### Search for the shear strain between [110] and [001] that gives BN (zinc blende) a target mean nearest-neighbour distance

At which shear strain between [110] and [001] does BN (zinc blende) have a mean nearest-neighbour distance of 1.5580 Å? A deviation of up to 0.0008 Å is accepted. The search uses r2SCAN calculations run in the unnamed plane-wave code. Runs are possible only at the following settings: 0, +0.75, +1.5 and +2.25 %.

A first run at +2.25 % gives 1.5474 Å.

The first run used a setting at one end of the range. Its result was too low. Only settings on one side now remain. The next run uses +0.75 %. It gives 1.5578 Å. This matches the target of 1.5580 Å closely enough. The search ends.